Target: a band gap of 3.02 eV, within 0.10 eV. Candidates: 11 crystals that contain aluminium. Method: SCAN in VASP, one candidate per run.

Each candidate has a mean nearest-neighbour distance from earlier calculations. These are listed below.

| candidate | mean nearest-neighbour distance (Å) |
|---|---|
| InAlN2 (R-3m) | 2.137 |
| AlInS3 (Cm) | 2.370 |
| AlGaRu2 (Heusler) | 2.574 |
| AlP (WC type) | 2.545 |
| GaAlN2 (P-4m2) | 1.902 |
| AlBN2 (R3m) | 1.640 |
| AlGaO3 (R3m) | 1.881 |
| Sc2AlInO6 (P-6m2) | 1.996 |
| Ti2AlC (R3m) | 2.295 |
| AlInAsP (P3m1) | 2.475 |
| HfTiAl4 (F-43m) | 2.735 |

For crystals that contain aluminium, earlier results link a larger mean nearest-neighbour distance to a smaller band gap in most cases. Candidates are chosen with this in mind.

First, AlInS3 is calculated. Result: 1.95 eV. The result falls short of the target. Next comes Sc2AlInO6, whose mean nearest-neighbour distance is smaller at 1.996 Å. Result: 2.98 eV. This crystal is the one sought, and the search stops after two runs.